The aim here is to find the pressure at which the mean nearest-neighbour distance of LiNbO3 (R-3c) reaches 1.960 Å, within 0.002 Å. The calculations use PBEsol in VASP. Calculations were possible only at 0, 1.5, 3, 4.5 and 6 GPa.

We start at 0 GPa, which gives 1.972 Å. The value so far is too high. Since pressure usually brings the atoms closer together, the next setting should lie on the side that corrects this, so we try 3 GPa, which gives 1.948 Å. The straight line through the last two points meets the target at roughly 1.5 GPa. At 1.5 GPa, the closest available setting, the result is 1.960 Å. The result is within the tolerance, so the search is complete after three runs in total.